The task is to find the thickness of a film with (001) faces that gives K3SbS4 (I-43m) an electron affinity of 3.26 eV. The result may differ from the target by 0.01 eV. Each run uses PW91 in SIESTA. All structures had already been relaxed with PBEsol. This is a different method from the one used for the values. The available settings are limited to 7.7, 11.5, 15.3 and 19.2 Å.

At 11.5 Å, the first run gives 3.29 eV.
The value so far is too high. The direction of change is not yet known. A run at 19.2 Å is made to find it. It gives 3.38 eV.
The change moved away from the target. So the search turns to 7.7 Å, on the other side. The result is 3.26 eV.
This is within the tolerance of the target. The search stops here.